One candidate at a time, revPBE+D3(BJ) calculations in GPAW 26.7.0 give the effective hole mass of 10 crystals that contain selenium, until one reaches 0.236 mₑ within 0.010 mₑ. The following table lists the minimum direct gap for each candidate, taken from earlier calculations.

| candidate | structure | minimum direct gap (eV) |
|---|---|---|
| In4SeS3 | P3m1 | 0.8 |
| Al4Se3S | P3m1 | 2.3 |
| Cd4SeS3 | P-43m | 1.1 |
| Al2SeS | P-6m2 | 2.3 |
| Be4SeS3 | P-43m | 2.6 |
| Zn4SeS3 | P-43m | 2.0 |
| In2SeS | P-6m2 | 0.5 |
| Ga4SeS3 | P3m1 | 1.4 |
| Al4SeS3 | P3m1 | 2.4 |
| GaInSe2 | R3m | 0.4 |

The choice of candidate follows a trend from earlier results for crystals that contain selenium: where the minimum direct gap is larger, the effective hole mass is mostly larger as well.

1. The first run, for Be4SeS3, yields an effective hole mass of 0.426 mₑ.
2. The result is too high, so the next candidate has a smaller minimum direct gap: Ga4SeS3, with 1.4 eV. It gives 0.332 mₑ.
3. Too high. The next candidate, In4SeS3, has a smaller minimum direct gap of 0.8 eV and gives 0.237 mₑ.

That is within the tolerance, which ends the search with this crystal.